### Finding a target maximum zone-centre phonon frequency without LO shift among crystals that contain germanium

The task: among 10 crystals that contain germanium, find one with a maximum zone-centre phonon frequency without LO shift of 883 cm⁻¹, within 30 cm⁻¹. Each candidate is calculated in turn with PET-MAD-S 1.6 in UPET. We already have the mean atomic mass for all candidates:

| candidate | structure | mean atomic mass (u) |
|---|---|---|
| Si3GeO8 | Cmmm | 23.74 |
| Cu2GeO3 | Imm2 | 41.29 |
| MgZnGeSb2 | P-6m2 | 81.17 |
| Si10Ge5C | P1 | 41.00 |
| BaScGeH | P-6m2 | 63.98 |
| HfPdGe | P4/nmm | 119.18 |
| Mo4Ge3Sn | R3m | 90.05 |
| Sc2GeTe2Se2 | Imm2 | 82.24 |
| Hf3Ge3N8 | C2 | 61.82 |
| TiWGeC | R3m | 79.09 |

Earlier results for crystals that contain germanium show a trend. Those with a higher mean atomic mass mostly have a lower maximum zone-centre phonon frequency without LO shift. This guides the choice.

The first candidate is BaScGeH. Its maximum zone-centre phonon frequency without LO shift comes out at 829 cm⁻¹.

That is too low. So a crystal with a lower mean atomic mass comes next: Hf3Ge3N8, whose mean atomic mass is 61.82 u. It gives 862 cm⁻¹.

That is close enough to 883 cm⁻¹. The search ends after two runs.